Let's search 13 crystals of space group P6/mmm for one whose volume per atom comes to 14.962 Å³, within 0.700 Å³, calculating one candidate at a time with PET-OMAD-S in UPET. Already known for each candidate is its mean atomic mass, shown below.

| candidate | mean atomic mass (u) |
|---|---|
| AgBi2 | 175.3 |
| MgSc3B8 | 20.5 |
| TaGa2 | 106.8 |
| WSi2 | 80.0 |
| KYCu10 | 63.6 |
| HfTa3B8 | 67.3 |
| In2Tl | 144.7 |
| BaTiIr6Si4 | 120.9 |
| CaZrIr6Si4 | 116.4 |
| TaSi2 | 79.0 |
| Zr5Hf | 105.8 |
| CaHg5 | 173.8 |
| SrGa2Ir3 | 134.0 |

So for crystals of space group P6/mmm, earlier results say the mean atomic mass and the volume per atom mostly rise together. A higher mean atomic mass tends to mean a larger volume per atom, and we pick on that basis.

Starting with BaTiIr6Si4, we get a volume per atom of 16.146 Å³. The value is too high. A crystal with a lower mean atomic mass is taken next, CaZrIr6Si4 (116.4 u), and gives 15.702 Å³. The result exceeds the target, and the search turns to a lower mean atomic mass. The choice is Zr5Hf, at 105.8 u, which yields 22.078 Å³. So Zr5Hf is a step the wrong way, which tells us there's more to this than the mean atomic mass. With the result too high, KYCu10 is chosen for its lower mean atomic mass of 63.6 u. It yields 14.702 Å³. So the search is over, since this crystal is the one being looked for.